Finding the pressure at which VWO5 (I4mm) reaches the wanted lattice parameter a

At what pressure does the lattice parameter a of VWO5 (I4mm) come to 5.075 Å, within 0.001 Å? The runs below, done with r2SCAN in VASP 6.6.1, answer this. Keep in mind that we can run it at 0, 2.5, 5 and 7.5 GPa, and at no other setting.

The first run was at 0 GPa, with a result of 5.095 Å.

Up to now the value is too high. It is known that pressure usually shortens the lattice parameters. Following that, the search moves on to 2.5 GPa, where the result is 5.084 Å.

Drawing a straight line through the last two results puts the target at roughly 4.5 GPa. The closest setting I could use was 5 GPa, and it gave 5.075 Å.

That meets the target within the tolerance, so there was no need to go further. In all, the search used three runs.